The share of Se replaced by S is varied until the density of ScGeSnSbSe5 (P3m1), calculated with rVV10 in the unnamed plane-wave code, lies within 0.060 g/cm³ of 4.597 g/cm³. Calculations are available only at 0, 40, 60, 80 and 100 %.

The first result, at 80 %, is 4.389 g/cm³.

The result lies below the target, and one run cannot tell which way to move. Trying 40 % gives 4.851 g/cm³.

The last two runs, joined by a straight line, point to about 62 %. At 60 %, the nearest available setting, the value is 4.629 g/cm³.

This is within the tolerance, so the search ends after three runs.